# Setting the volume per atom of WMoSe2S2 (Pm) by adjusting the biaxial strain in the (001) plane

Problem: find the biaxial strain in the (001) plane for which the volume per atom of WMoSe2S2 (Pm) is 18.580 Å³, within 0.020 Å³. Method: calculations with PET-OMat-S+D3(BJ), carried out in UPET. Only the settings -1.5, -1, -0.5 and 0 % are available for the runs, so the answer has to be one of these.

We start at −1 %. The result is 18.443 Å³.

The value so far is too low. Since stretching a crystal usually gives it more volume, the next setting to try is 0 %, which gives 18.714 Å³.

From a straight line through the two latest points, the target should be near −0.49 %. At −0.5 %, the nearest possible setting, we get 18.579 Å³.

Since this value lies within the tolerance, no further run is needed.